The aim is to identify the biaxial strain in the (0001) plane for which the density of Cu3TeS3Cl (R3m) equals 4.66 g/cm³ to within 0.01 g/cm³. This is addressed by calculations with SevenNet at the SevenNet-0 level. Only the settings -1.6, -0.8, 0, +0.8 and +1.6 % could be sampled in the runs.

A first run at 0 % gives 4.56 g/cm³. It is known that stretching a crystal usually lowers its density. With the value so far too low, −1.6 % was therefore calculated next, giving 4.66 g/cm³. This result meets the target within the tolerance. The search was accordingly concluded, two runs having been made in all.